### Search over thickness of a film with (110) faces for a chosen electron affinity of HfSiO4 (I4_1/amd)

For HfSiO4 (I4_1/amd), the thickness of a film with (110) faces is sought at which the electron affinity comes to 2.52 eV (within 0.03 eV). Calculations with PBE0@PBE in GPAW were used for this. The crystal structures had been relaxed beforehand with PBEsol, a different method from the one used here. Only a fixed set of settings can be used for the runs, namely 4.6, 7, 9.3 and 11.6 Å.

At 7 Å, a value of 2.67 eV is obtained.

This is too high, and from one run the direction to go is not known, so a second run is made at 4.6 Å. It gives 2.95 eV.

The last step went the wrong way, so 9.3 Å, on the other side, is tried next. It gives 2.51 eV.

This falls within the tolerance, so the search is complete after three runs.

The runs are summarized in the following table, in chronological order.

```
thickness (Å),electron affinity (eV)
7,2.67
4.6,2.95
9.3,2.51
```